**AlGa5As4P2 (R3): mean nearest-neighbour distance against pressure**

Aim: find the pressure at which AlGa5As4P2 (R3) has a mean nearest-neighbour distance of 2.3658 Å, within 0.0040 Å, using PBEsol in VASP. Calculations can be done at 0, 2, 4 and 6 GPa and at no other settings.

The search starts at 0 GPa, which gives 2.3971 Å.

Because pressure usually brings the atoms closer together, a value that is too high points to 4 GPa as the next setting. It gives 2.3594 Å.

The target lies between the results at 0 GPa and 4 GPa, so the next run is at 2 GPa, between them: 2.3773 Å.

No setting meets the target 2.3658 Å. The neighbouring settings 2 GPa and 4 GPa bracket it without either result falling within tolerance, and 4 GPa comes closest with 2.3594 Å. Linear interpolation between them puts the target near 3.3 GPa.